For 10 crystals of space group Fmm2, the effective electron mass is calculated successively with PBE in VASP until one is found with a value of 0.262 mₑ, within 0.020 mₑ. Previous calculations have established the band gap of each candidate, and these values are summarized in the table.

| candidate | band gap (eV) |
|---|---|
| Zn2Cd2Se3S | 0.80 |
| K2Au2I3Br3 | 0.55 |
| Zn3CdSe2S2 | 1.16 |
| Cs2Au2Br5Cl | 0.79 |
| Rb3NaH4 | 2.72 |
| Cs2SnI3Br3 | 0.58 |
| K2SnI3Br3 | 0.47 |
| Cs2AgAuI3Cl3 | 0.93 |
| Si3CO8 | 5.23 |
| ZrSi3O8 | 4.83 |

In crystals of space group Fmm2, a larger band gap has usually been associated with a larger effective electron mass. This observation, limited to crystals of space group Fmm2, guides the order in which candidates are examined. Starting with ZrSi3O8, the calculated effective electron mass amounts to 0.733 mₑ. As the result is too high, Cs2AgAuI3Cl3 is chosen next, its band gap of 0.93 eV being smaller. It produces 0.564 mₑ. Since the value exceeds the target, the search turns to a crystal with a smaller band gap, namely K2SnI3Br3 (0.47 eV). The result is 0.272 mₑ. The value lies within the tolerance of the target, and the crystal sought has been identified after three runs.